## Determination of the share of I replaced by Br at which RbI (rock salt) attains a specified volume per atom

A value of the share of I replaced by Br is sought for which RbI (rock salt) has a volume per atom of 41.748 Å³, within 0.500 Å³. The volume per atom is calculated with optB88-vdW using CP2K 2026.2. Runs are limited to the following settings: 0, 25, 50, 75 and 100 %.

The first run, at 25 %, gives 47.536 Å³. The value is above the target, and the direction of change is not yet known, so 50 % is tried next. It gives 45.495 Å³.

The last two runs, joined by a straight line, put the target at roughly 96 %. The run is made at 100 %, the nearest available setting, and gives 40.853 Å³. As the target is enclosed by the runs at 50 % and 100 %, the intermediate setting 75 % is chosen. It gives 43.275 Å³. Although the target of 41.748 Å³ lies between the results for the adjacent settings 75 % and 100 %, both results are outside the tolerance, and the search is closed without a match. The closest value, 40.853 Å³, is obtained at 100 %. Interpolating linearly between the two results gives about 91 % for the target.